The target here is a minimum direct gap of 4.246 eV for BN (P-6m2), accepted within 0.010 eV. Runs at different values of the biaxial strain in the (0001) plane are calculated with LDA in CP2K until one meets it. The set of settings for which runs can be carried out is fixed to 0, +1, +2 and +3 %.

The search starts at 0 %, where the result is 4.326 eV.

With the first run at the edge of the available settings already too high, the search can only continue in one direction. It proceeds to +1 %, where the result is 4.247 eV.

With this result inside the tolerance, the workflow stops, having used two runs in total.